Search over volume per atom for a target pressure in Cr (bcc)

For Cr (bcc), the goal is a pressure of -22 GPa within 2 GPa, and the volume per atom that gives it is sought through RPBE calculations in VASP 6.6.1. Only the settings 10.855, 11.327, 11.8, 12.271, 12.743 and 13.215 Å³ were available for the runs.

A first run is made at 10.855 Å³ and gives 24 GPa. The value so far is too high. Since a smaller volume means a higher pressure, the next setting is 12.271 Å³, which gives -9 GPa. The last two runs, joined by a straight line, point to about 12.83 Å³. The run is made at 12.743 Å³, the nearest available setting, with a result of -16 GPa. According to a straight line through the two latest runs, the target should be met near 13.15 Å³. The nearest setting, 13.215 Å³, gives -22 GPa. This is within the tolerance, and the search ends after four runs.